## Selecting among crystals that contain calcium by effective electron mass

To find a crystal among 10 crystals that contain calcium with an effective electron mass of 0.462 mₑ to within 0.020 mₑ, sequential r2SCAN calculations were carried out in GPAW 26.7.0.

For each candidate, the minimum direct gap had been obtained in earlier calculations. These values are shown below.

| candidate | structure | minimum direct gap (eV) |
|---|---|---|
| CaCd2P2 | P-3m1 | 1.315 |
| RbKCa2F6 | Fm-3m | 7.237 |
| CaSn2PbO6 | Pmm2 | 3.091 |
| CaMg2CdTe4 | Cm | 2.301 |
| CaMgSi2O6 | C2/c | 6.011 |
| SrCaC2O6 | Pmc2_1 | 5.534 |
| Ca2GaCuSe4 | I-42m | 1.254 |
| CsCaIBr2 | P4/mmm | 5.016 |
| Ca2Br3Cl | Pm | 5.118 |
| CaMg2CdSe4 | Cm | 2.523 |

Earlier results for crystals that contain calcium showed that those with a larger minimum direct gap mostly had a larger effective electron mass. This trend guided the choice of candidates.

For RbKCa2F6, calculated first, the effective electron mass came out as 0.538 mₑ. The result exceeded the target, so a candidate with a smaller minimum direct gap was calculated next. For CaMgSi2O6, with 6.011 eV, the result was 0.457 mₑ. This crystal was therefore identified as the one sought, and the search ended after two runs.